At what strain along [100] under uniaxial stress does the transverse strain of Ni3Sn2Bi2 (Cm) reach −0.79 %, within 0.07 %? Calculations with SevenNet-0 in SevenNet are used to answer this. Calculations are available only at -2, -1, +1 and +2 %.

At −2 %, the first run yields 0.74 %.

The value so far is too high. Since a crystal that is stretched in one direction usually shrinks across it, the next setting is −1 %, which gives 0.36 %.

A linear estimate from the last two runs places the target near +2.0 %. The closest setting that can be run is +2 %, and it gives −0.74 %.

This meets the target of −0.79 % within the tolerance, and no further runs are needed.